We search 9 films that contain tellurium for one with an electron affinity of 3.84 eV. A deviation of up to 0.02 eV is accepted. Each candidate is calculated in turn with WC in Quantum ESPRESSO 7.5. Before these calculations, the structures were relaxed with another method. That method was PBE.

Earlier calculations give the band gap of each candidate. The table lists them.

```
candidate          crystal structure                    film  band gap (eV)
SnPbTeS(010)                      Cm                   6.6 Å            0.5
Cd2HgTe3(100)                  I-4m2                   4.7 Å            1.5
Bi2Sb2Te3Se3(010)                 Cm                   8.4 Å            1.1
Al4TeSeC2(11-20)                   –  7 Å, Se at the surface            0.9
MgCd2Te3(11-20)                 P3m1                   9.3 Å            1.7
CdPbTeSe(11-20)                  R3m                   4.4 Å            2.0
PtTe2(10-10)               CdI2 type                   3.5 Å            0.4
Al2TeC(11-20)                      –  7 Å, Te at the surface            0.8
MgTe(10-10)                 wurtzite                  16.0 Å            2.3
```

We use a rule from earlier results for films that contain tellurium. In these crystals, the electron affinity mostly falls as the band gap rises. So a larger band gap points to a smaller electron affinity.

The search begins with Al4TeSeC2(11-20), which gives 4.07 eV.

The result is too high. The search moves to a larger band gap. The next candidate is Cd2HgTe3(100), at 1.5 eV. It yields 3.84 eV.

The result lies within the tolerance. So this is the crystal sought.